Among 13 crystals of space group Imma, a crystal with a bulk modulus of 63 GPa, within 8 GPa, was sought. Candidates were calculated one after another using PBEsol in VASP 6.6.1.

Values of volume per atom for each candidate, taken from earlier calculations, were as follows.

| candidate | volume per atom (Å³) |
|---|---|
| Si2C | 12.11 |
| K2Li2TeS | 25.38 |
| Sr3SiO | 24.97 |
| MgAl2O4 | 9.34 |
| TiSnS4 | 21.19 |
| Si2PbN4 | 10.51 |
| CdAl2O4 | 10.62 |
| AlGaO3 | 9.15 |
| Mg2H3F | 10.31 |
| Ca3SiS | 27.50 |
| SnSO | 18.46 |
| Sr3SiS | 33.07 |
| Li2HSCl | 18.54 |

The choice was guided by earlier results for crystals of space group Imma: in most of them, a larger volume per atom came with a lower bulk modulus.

Starting with Ca3SiS, the result was 42 GPa.

The value was too low. The search moved to a smaller volume per atom with Sr3SiO (24.97 Å³), which gave 51 GPa.

The last two results, joined by a straight line, suggested a volume per atom of about 21.60 Å³. The next run was therefore for TiSnS4, at 21.19 Å³, and gave 42 GPa.

Against the rule of thumb, the value for TiSnS4 lay further from the target, so volume per atom was not all that counted. More candidates followed. Being too low, the value called for a crystal with a smaller volume per atom. Li2HSCl, at 18.54 Å³, was chosen and gave 14 GPa.

The result for Li2HSCl did not follow the rule of thumb and moved away from the target. Volume per atom was evidently not all that mattered, and further candidates were calculated. To bring the value up toward the target, Si2C was taken next for its smaller volume per atom of 12.11 Å³. The result was 155 GPa.

A straight line through the last two results gave about 16.31 Å³ for the volume per atom at the target. The candidate left closest to this was SnSO, at 18.46 Å³, and it gave 63 GPa.

The tolerance was met with this crystal, and the search ended.